We look for a crystal with a net spin moment per atom of 0.388 μB within 0.030 μB among 8 crystals of space group P4/mmm. Each candidate gets its own PBEsol calculation in VASP 6.6.1.

The table below lists the density of states near the Fermi level for each candidate, taken from earlier calculations.

| candidate | DOS within 0.2 eV of the Fermi level (states/eV per atom) |
|---|---|
| Co5NiRu2 | 1.3 |
| Mn3NiN | 0.9 |
| Al2CoRh | 0.4 |
| TiAl4Ag2Mo | 0.6 |
| CrPt | 1.1 |
| TiRuCN | 0.8 |
| Sr2VFeO6 | 0.3 |
| Sc2V2CoCu | 0.8 |

For crystals of space group P4/mmm, earlier results link a higher density of states near the Fermi level mostly to a larger net spin moment per atom. We pick candidates with this in mind.

The search begins with Al2CoRh and obtains 0.043 μB.

We need a higher density of states near the Fermi level and take Sc2V2CoCu, with 0.8 states/eV per atom. It returns 0.116 μB.

Too low, so we turn to a higher density of states near the Fermi level and pick CrPt (1.1 states/eV per atom). The result is 0.375 μB.

This meets the target 0.388 μB, so this crystal is the one we look for. The search ends after three runs.